Search over pressure for a target density in V (bcc)

Using VASP with r2SCAN+rVV10, we look for the pressure at which the density of V (bcc) comes to 6.573 g/cm³, to within 0.030 g/cm³. Runs are possible only at 0, 5, 10 and 20 GPa.

The search begins at 0 GPa, with a result of 6.405 g/cm³. Next is 10 GPa, chosen because pressure raises the density and the value so far is too low. It gives 6.708 g/cm³. By a linear estimate, the target lies at about 5.5 GPa. Running at the nearest setting, 5 GPa, yields 6.561 g/cm³. The target of 6.573 g/cm³ is met within the tolerance, and the search is complete after three runs.